For Sn3N4 (P6_3/m), which strain along [0001] under uniaxial stress gives a volume per atom of 17.10 Å³, to within 0.01 Å³? Calculations with SevenNet-l3i5+D3(BJ), run in SevenNet, will tell us. The runs are restricted to -1.5, -0.75, 0, +0.75 and +1.5 %, and no other settings can be used.

We start at 0 %, which gives 17.01 Å³. The current value is too low, and stretching a crystal usually gives it more volume. This points towards +1.5 %, where the result is 17.12 Å³. Between 0 % and +1.5 % lies the target, so we run at +0.75 % and get 17.07 Å³. Neither +0.75 % nor +1.5 % gives a result within the tolerance, even though the target of 17.10 Å³ lies between them and they are adjacent settings. The closest result is that of +1.5 %, namely 17.12 Å³, and a linear estimate places the target at about +1.20 %.